Target: a mean nearest-neighbour distance of 2.9128 Å ± 0.0040 Å for CaMg2Bi2 (P-3m1). Setting varied: pressure. Method: PBEsol, run in VASP 6.6.1. Runs are possible only at the following settings: 0, 1, 2 and 4 GPa.

First run: 0 GPa, giving 2.9872 Å. So far the value is too high, and pressure usually brings the atoms closer together. Hence the next run uses 1 GPa. Result: 2.9650 Å. A linear estimate from the last two runs gives about 3.4 GPa. The next run uses the nearest setting, 4 GPa, and gives 2.9107 Å. This meets the target: 4 GPa gives 2.9107 Å, after three runs.